# Choice of biaxial strain in the (001) plane for a target in-plane stress in La2Lu2N3F3 (Pm)

Task: find the biaxial strain in the (001) plane that brings the in-plane stress of La2Lu2N3F3 (Pm) to -1.938 GPa (tolerance 0.300 GPa). Method: r2SCAN, program: VASP. Admissible settings: -2, -1, +1 and +2 %. No intermediate values can be computed.

The first run, at -2 %, gives -3.591 GPa.

With the value too low, the next setting is chosen on the side indicated by physics: more stretching needs more tensile stress. This gives -1 %, with the result -1.746 GPa. The deviation from the target -1.938 GPa is within the tolerance. The search ends here.